We seek the biaxial strain in the (001) plane for which the band gap of Ga2O3 (C2/m) equals 2.3 eV within 0.1 eV. The calculations are done with r2SCAN using VASP 6.6.1. Only the settings 0, +1.2, +2.4 and +3.6 % were available for the runs.

Run one is at +2.4 %, with a result of 2.6 eV.
The value exceeds the target. A second run at +1.2 % is needed to find the direction. It yields 2.8 eV.
The last two runs suggest, on a straight line, a setting of about +4.2 %. The closest available choice is +3.6 %, which gives 2.3 eV.
The tolerance is met, and the search stops after three runs.